Search over strain along [11-20] under uniaxial stress for a specified minimum direct gap of Li3Bi (P6_3/mmc)

The aim is to establish, by G0W0@PBE calculations in VASP 6.6.1, the strain along [11-20] under uniaxial stress at which the minimum direct gap of Li3Bi (P6_3/mmc) equals 1.454 eV to within 0.007 eV. Relaxed structures from PBEsol served as the starting point for these calculations. Only the settings 0, +0.8, +1.6 and +2.4 % are available for calculation.

At +0.8 % the result is 1.467 eV. That is too high. To establish the direction, a second run at 0 % was made, giving 1.502 eV. Wrong direction: the next run was therefore at +1.6 %, on the opposite side, and gives 1.430 eV. Neither +0.8 % nor +1.6 % gives a result within tolerance, although the target of 1.454 eV lies between them and no setting sits between the two. The closer of the pair is +0.8 %, with 1.467 eV. Interpolating linearly gives an estimate of about +1.08 %.